**Share of Sb replaced by Te as a handle on the maximum gap near the Fermi level of Al2GaInSb4 (Cm)**

Here's the question: at which share of Sb replaced by Te does the maximum gap near the Fermi level of Al2GaInSb4 (Cm) reach 0.708 eV, to within 0.009 eV? We answer it with r2SCAN calculations in GPAW. Our options for the calculation are 0, 6.25, 12.5 and 25 %. Any answer has to be one of these.

At 0 %, the first calculation comes out at 0.777 eV. Look at where we started: an end of the range, and the value was already too high. Only one direction is left, so we go to 12.5 %, which gives 0.707 eV.

Here the result is inside the tolerance, and the search is done after two runs. An interpolation between the runs gives about 12.32 % as the setting for exactly 0.708 eV.